### Searching crystals of space group R3m for a wanted band gap

Among 16 crystals of space group R3m, which one reaches a band gap of 1.944 eV within 0.100 eV? The band gap is calculated for a single candidate at a time, using GLLB-SC in GPAW 26.7.0. The crystal structures had been relaxed with PBEsol before these calculations. For every candidate we already know the mean atomic mass, given in the following table.

| candidate | mean atomic mass (u) |
|---|---|
| NaNbO3 | 32.8 |
| HfGe2N4 | 54.3 |
| Hf2SiN4 | 63.0 |
| Si3Ge | 39.2 |
| Cd2SeS | 84.0 |
| AlInP2 | 50.9 |
| ZrTiPb2O6 | 64.9 |
| Zn3CdTeS3 | 66.5 |
| GeSn3Te4 | 117.4 |
| MgHgSe2 | 95.7 |
| ZnSiCS | 34.4 |
| ZnCdTe2 | 108.2 |
| Sn4TeS7 | 68.9 |
| Si3GeSn2N8 | 36.2 |
| TiSiC2 | 25.0 |
| LiInPI | 69.9 |

Previous results for crystals of space group R3m point to a simple trend, in which those with a higher mean atomic mass mostly have a smaller band gap. The choice of candidates follows this trend.

1. We start with TiSiC2, which gives 2.348 eV.
2. That is too high, so next comes a crystal with a higher mean atomic mass: ZnSiCS, whose mean atomic mass is 34.4 u. It gives 2.001 eV.

The value agrees with the target within the tolerance, and the search is complete after two runs.